Target volume per atom for BiSbSe3 (Cc): search over biaxial strain in the (100) plane

Calculations with PBE in VASP 6.6.1 are used to determine the biaxial strain in the (100) plane at which the volume per atom of BiSbSe3 (Cc) equals 31.196 Å³, within 0.060 Å³. Runs can be performed at -2, -1, 0, +1 and +2 %, and at no other setting.

A first calculation at +1 % gives 30.825 Å³.

It is known that stretching a crystal usually gives it more volume. As the value was too low, the search moved to +2 %, and the result was 31.163 Å³. This meets the target within the tolerance. In total, two runs were needed.